### Search among crystals that contain titanium for a given maximum lasting d-shell moment

Target: a maximum lasting d-shell moment of 0.043 μB, within 0.010 μB, among 14 crystals that contain titanium. Each candidate is calculated separately with PBEsol+DMFT in w2dynamics. The calculations used structures previously relaxed with r2SCAN. The calculations assume a paramagnet at 600 K. The candidates and their maximum instantaneous d-shell moment, taken from earlier calculations:

| candidate | structure | max. instantaneous moment of a d shell (μB) |
|---|---|---|
| TiS2 | I4_1/amd | 1.460 |
| TiAl5 | R-3c | 1.698 |
| TiIrWMo | F-43m | 1.672 |
| SrTiO3 | P2_1/m | 1.198 |
| Zr2TiAl | P4/mmm | 1.650 |
| Ti5Se4 | I4/m | 1.651 |
| TiAlWC | P-3m1 | 1.551 |
| TiNi3 | Cu3Au type | 1.612 |
| ZrTiSi2Ge2 | F222 | 1.621 |
| TiCoSiGe | Pmn2_1 | 1.639 |
| TiTaAlW | P4mm | 1.606 |
| TiAl5 | C2/m | 1.701 |
| ZrTiGe | I4/mmm | 1.634 |
| BaTiSe3 | cubic perovskite | 1.486 |

The selection uses a trend seen in earlier results for crystals that contain titanium: a larger maximum instantaneous d-shell moment mostly comes with a larger maximum lasting d-shell moment.

The first candidate is TiNi3. Its maximum lasting d-shell moment comes out as 0.074 μB. The result is too high. TiAlWC, with a smaller maximum instantaneous d-shell moment of 1.551 μB, follows and gives 0.039 μB. This crystal satisfies the tolerance for the target value 0.043 μB, which ends the search after two runs.